**Finding the share of Sb replaced by Bi that gives B2SbAs (P-4m2) its target density**

This memo tracks a search: for B2SbAs (P-4m2), what share of Sb replaced by Bi brings the density to 6.950 g/cm³ within 0.090 g/cm³? Each run uses PET-OMat-S in UPET. We can run the calculations at 0, 25, 50, 75 and 100 % and at no other settings.

We start at 50 % and get 6.506 g/cm³. This falls short of the target, but from one run the direction is unclear. A run at 100 % gives 7.331 g/cm³. From the last two runs, a linear estimate lands at about 77 %. The closest setting we can use is 75 %. Result: 6.926 g/cm³. Good enough: it is inside the tolerance band around 6.950 g/cm³, so no further runs are needed.